At which strain along [010] under uniaxial stress does the uniaxial stress of TaNbO5 (Pmc2_1) reach -0.15 GPa, within 0.02 GPa? Calculations with PBEsol in VASP should answer this. The choice is limited to -1, -0.5, +0.5 and +1 %. Settings in between can't be run.

We start at -1 % and get -0.22 GPa. So far the result is too low. We know that more stretching needs more tensile stress. That points to +0.5 %, which gives 0.10 GPa.

The last two runs, joined by a straight line, point to about -0.67 %. So the next run is at -0.5 %, the nearest setting available, and it gives -0.14 GPa. That is within the tolerance, so the search stops here.